Which biaxial strain in the (0001) plane brings the strain normal to the plane of Al2S3 (R-3c) to −0.88 %, within 0.20 %? Calculations with PBEsol, done in GPAW 26.7.0, settle this. Only the settings -3, -1.5, +1.5 and +3 % can be computed.

First run at +3 %. Result: −1.86 %. The value so far is too low. Since a crystal that is stretched in a plane usually gets thinner across it, the next setting is −1.5 %. It gives 0.97 %. A linear estimate from the last two runs gives about +1.4 %. The run is made at +1.5 %, the nearest setting. Result: −0.93 %. This matches −0.88 % within the tolerance. The search stops after three runs.